Here are 13 crystals that contain germanium. We want one whose mean nearest-neighbour distance comes to 1.747 Å, within 0.040 Å. Candidates are calculated one after another with revTPSS in VASP.

For every candidate, the mean atomic mass is already known:

| candidate | mean atomic mass (u) |
|---|---|
| Co4Si3Ge (R3) | 49.1 |
| VGe2Sb (R3m) | 79.5 |
| Hf2GeSnO8 (Immm) | 56.4 |
| Ag2HgGe (F-43m) | 122.2 |
| ZrTiSi2Ge2 (F222) | 56.8 |
| Ge2Sn3 (P4/mbm) | 100.3 |
| TiGe2O6 (C2/c) | 32.1 |
| ZrHfGe2O8 (I-4) | 45.2 |
| Si5Ge3 (P-43m) | 44.8 |
| Ti2MoSi4Ge2 (C222) | 49.9 |
| TaSi3Ge4 (P-43m) | 69.5 |
| Cd2Ge (antifluorite) | 99.1 |
| SiGe3 (R3m) | 61.5 |

In earlier results for crystals that contain germanium, those with a higher mean atomic mass mostly had a larger mean nearest-neighbour distance. This rule shapes which candidate comes next. Starting with ZrHfGe2O8, we get 1.863 Å. That is too high, so the next candidate should have a lower mean atomic mass. The choice is TiGe2O6, whose mean atomic mass is 32.1 u. It gives 1.767 Å. This crystal matches 1.747 Å closely enough. The search is over.